### Finding the strain along [010] under uniaxial stress that gives NbW3SeS7 (Pm) a chosen volume per atom

Here we search for one setting. What strain along [010] under uniaxial stress brings the volume per atom of NbW3SeS7 (Pm) to 17.011 Å³? We accept any result within 0.020 Å³. The runs use tblite 0.8.0 with GFN1-xTB. Runs are possible at -1.5, -0.75, 0, +0.75 and +1.5 %, and at no other setting.

The first run is at +1.5 %. It gives 17.195 Å³.

We are too high at the moment. Recall that stretching a crystal usually gives it more volume. This points us to 0 %, which gives 17.025 Å³.

This is within the tolerance, and the search ends. In total we made two runs.